Runs with PBE in VASP are used to locate the pressure at which the maximum zone-centre phonon frequency without LO shift of CaV2O6 (C2/m) equals 962.29 cm⁻¹, within 4.00 cm⁻¹. The calculations can be done at 0, 1.5, 3 and 6 GPa and at no other settings.

The first calculation, at 0 GPa, yields 982.49 cm⁻¹. The starting setting was the end of the available range, and its value was too high. The search can move in one direction only. Next: 1.5 GPa, giving 975.32 cm⁻¹.

Straight-line estimate: 4.2 GPa. Next run at the nearest available setting, 3 GPa. Result 964.37 cm⁻¹. That meets the target 962.29 cm⁻¹ within tolerance. Search stopped after three runs.

All runs described above are listed below in the order they were made.

| pressure (GPa) | max. phonon at Γ, no LO shift (cm⁻¹) |
|---|---|
| 0 | 982.49 |
| 1.5 | 975.32 |
| 3 | 964.37 |